The question was which of 11 crystals that contain germanium would give a volume per atom of 15.91 Å³, with a tolerance of 0.70 Å³. Candidates were calculated one after the other with MACE-MPA-0 in MACE.

The table below gives the mean atomic mass of every candidate, which was known beforehand.

\begin{tabular}{lrr}
\hline
candidate & structure & mean atomic mass (u) \\
\hline
CdGeBi2 & I-42d & 151 \\
Si4GeSnC2 & I-4 & 41 \\
Ge7Sn5 & Cm & 92 \\
Cd7Ge & P4/mmm & 107 \\
HfNiSi2Ge2 & F222 & 73 \\
Cr2AlGe & P6\_3/mmc & 51 \\
Al3Ge2 & P4/mbm & 45 \\
GeSnSb2Te2Se3 & Cm & 103 \\
YInGe2O7 & C2 & 42 \\
GeO2 & I4\_1/amd & 35 \\
CrGe & P2\_13 & 62 \\
\hline
\end{tabular}

Among crystals that contain germanium, earlier results indicated that the volume per atom was mostly larger where the mean atomic mass was higher. The search was guided by this.

We started with CrGe, which gave 13.76 Å³. The result was below the target, and we moved to a higher mean atomic mass with HfNiSi2Ge2 (73 u), which gave 15.48 Å³. With this result close enough to 15.91 Å³, the search among the crystals was complete.